Matching a wanted band gap within crystals that contain gallium: a computational search

Which of 13 crystals that contain gallium has a band gap of 2.045 eV, within 0.090 eV? We calculate the band gap one candidate at a time with PBE in Quantum ESPRESSO.

Earlier calculations give the volume per atom of each candidate, listed below.

```
candidate,volume per atom (Å³)
AlGaIn2P4 (P-42m),23.51
GaIn3S6 (R3),21.78
Ga2BiP (R3m),26.84
Ga2B2Sb2AsP (Pm),20.36
Lu2GaInO6 (P-6m2),12.96
LuGa2InO6 (Cm),12.35
Al2Ga3N5 (I-4m2),11.33
Ga3In2As3N2 (Imm2),20.23
Li2AlGaO4 (C2/m),8.69
Sr2VGaO6 (Fm-3m),11.70
Ru3GaC (Pm-3m),12.97
AlGa2InO6 (P-3m1),11.03
AlGa5Sb3P3 (P3m1),25.26
```

For crystals that contain gallium, earlier results suggest that the band gap is mostly smaller where the volume per atom is larger, and the search follows this trend. We start with Al2Ga3N5, which gives 2.307 eV. To bring the value down, the search moves to a larger volume per atom and takes LuGa2InO6 (12.35 Å³), which gives 2.006 eV. This is the crystal we were after, which completes the search.